Which of 8 films with (11-20) faces that contain copper has a net spin moment per atom of 0.396 μB, within 0.020 μB? We calculate the net spin moment per atom for one candidate at a time, with PBE in VASP. The mean nearest-neighbour distance of every candidate is already known from earlier calculations. Here they are.

```
candidate       crystal structure   film  mean nearest-neighbour distance (Å)
FeCuSe2(11-20)               P3m1  5.9 Å                               2.3331
Ni2Cu(11-20)            CdI2 type  6.3 Å                               2.4173
NiCu(11-20)                  R-3m  6.3 Å                               2.4322
AlCoCu(11-20)                P3m1  6.7 Å                               2.4285
MnCuSe2(11-20)               R-3m  3.7 Å                               2.3260
EuCuO2(11-20)                R-3m  3.7 Å                               1.8951
CoNiCu(11-20)                P3m1  5.0 Å                               2.3984
PrCuO2(11-20)                R-3m  3.7 Å                               1.9053
```

A rule of thumb guides the next pick. In earlier results for films with (11-20) faces that contain copper, those with a larger mean nearest-neighbour distance mostly have a smaller net spin moment per atom. PrCuO2(11-20) comes first. It gives 0.500 μB. To bring the value down, we need a larger mean nearest-neighbour distance. MnCuSe2(11-20) has 2.3260 Å and gives 1.000 μB. The result for MnCuSe2(11-20) moved away from the target, against the rule of thumb. So the mean nearest-neighbour distance is not all that counts. The search goes on. To bring the value down, we need a larger mean nearest-neighbour distance. NiCu(11-20) has 2.4322 Å and gives 0.220 μB. A straight line through the last two results puts the target at a mean nearest-neighbour distance of about 2.4082 Å. Of the crystals left, Ni2Cu(11-20) comes closest, at 2.4173 Å. It gives 0.405 μB. The result is within the tolerance of the target value. This crystal is the answer.